Among 9 films that contain tin, we seek one whose ionisation energy is 4.85 eV, within 0.06 eV. Calculations with HSE03 in VASP check the candidates one at a time. These calculations start from structures that were already relaxed with PBE.

Past calculations have worked out the band gap for each of these crystals. The table below collects them.

| candidate | crystal structure | film | band gap (eV) |
|---|---|---|---|
| ZnSnAsP(010) | Cc | 12.3 Å | 0.99 |
| Mg4SnPb(110) | – | 10 Å, Sn at the surface | 0.25 |
| SnPbSe2(11-20) | R-3m | 8.7 Å | 1.24 |
| GeSnS2(010) | Cm | 7.9 Å | 1.42 |
| SrSnN2(100) | P4/nmm | 4.0 Å | 1.08 |
| Ba2Sn(010) | Pnma | 11.4 Å | 0.35 |
| MgSnN2(11-20) | P3m1 | 8.6 Å | 0.88 |
| SnPb2TeS2(11-20) | P3m1 | 6.5 Å | 0.76 |
| SnPbSeS(11-20) | R3m | 8.5 Å | 1.37 |

Earlier results give a useful hint, at least for films that contain tin. The band gaps and ionisation energies mostly move together. So a candidate with a larger band gap likely has a higher ionisation energy. The search begins with Ba2Sn(010). The calculation gives 2.45 eV. The result is below the target. We turn to a crystal with a larger band gap: GeSnS2(010), at 1.42 eV. Its result is 5.09 eV. Fitting a straight line to the last two results gives a band gap of about 1.32 eV. So SnPbSeS(11-20) is next, at 1.37 eV. Its result is 4.79 eV. That is close enough to 4.85 eV. The search among the crystals ends here.